This search looks for the biaxial strain in the (001) plane that brings the density of states near the Fermi level of TiCo6W (P4/mmm) to 1.03 states/eV per atom, with a tolerance of 0.01 states/eV per atom, using PBE calculations run in GPAW 26.7.0 with local orbitals. Only the settings 0, +0.75, +1.5 and +2.25 % were available for the runs.

We begin at +1.5 %, which yields 0.99 states/eV per atom. Because the value lies below the target and the direction is not yet known, we add a run at +0.75 %. It yields 0.96 states/eV per atom. Based on a linear estimate through the last two runs, the target should lie at about +2.50 %. At +2.25 %, the nearest available setting, the result is 1.03 states/eV per atom. The search is therefore complete after three runs.